I ask at which share of Si replaced by Sn the band gap of SiO2 (P6_322) reaches 7.4 eV, within 0.2 eV, and answer this with HSE06 calculations in VASP 6.6.1. Calculations were feasible at 0, 25, 50, 75 and 100 % and at no other setting.

I start at 75 % and obtain 4.2 eV. The value so far falls short of the target. To find the right direction, I make a second run at 50 % and find 5.1 eV.

I continue in the same direction to 25 %, as the previous step was too short. It gives 5.5 eV. The last step went in the right direction but not far enough, so I continue to 0 %. This gives 7.3 eV. The result agrees with 7.4 eV within the tolerance, which concluded the search. In total I made four runs.